This section asks one question. What pressure gives K5AgTe3 (P-62m) a minimum direct gap of 1.162 eV, within 0.007 eV? Runs with WC in PySCF 2.15.1 settle it. These calculations start from structures relaxed beforehand with PBEsol. The calculations can be done at 0, 0.5, 1 and 2 GPa only.

We start at 1 GPa. The result is 1.097 eV.

The result falls short of the target. We need a second point to find the direction. At 0 GPa we get 1.161 eV.

This is close enough to the target of 1.162 eV. The search stops here.